We search 9 crystals that contain silicon for a Debye temperature of 335.44 K, within 9.00 K, using SevenNet-l3i5 calculations in SevenNet, one candidate after another.

For each candidate, the mean nearest-neighbour distance was obtained in earlier calculations. The values are collected here.

```
candidate   structure  mean nearest-neighbour distance (Å)
W3MoSi7Ge          Cm                                2.619
TiSiO4           Cmmm                                1.836
Pt4Si5Ge3       P-43m                                2.515
CoNiSiGe         P2_1                                2.362
Si11C            P3m1                                2.243
ZrTi3Si4       Pmc2_1                                2.522
ScGaSiGeO7         P1                                1.762
CsAlSiO4         P6_3                                1.873
Ta3Si           Pm-3n                                2.630
```

To pick the next candidate, we use a trend seen in earlier results for crystals that contain silicon: a larger mean nearest-neighbour distance mostly comes with a lower Debye temperature. Starting with ScGaSiGeO7, the result is 531.14 K. That is too high, so the next candidate should have a larger mean nearest-neighbour distance: Si11C, with 2.243 Å. It gives 554.26 K. For Si11C, the value moved the wrong way. The mean nearest-neighbour distance alone does not decide the outcome, so we keep going. Since the result is too high, we pick a crystal with a larger mean nearest-neighbour distance, namely Ta3Si (2.630 Å), and get 332.93 K. This crystal matches the target of 335.44 K within the tolerance, so it is the one we were looking for.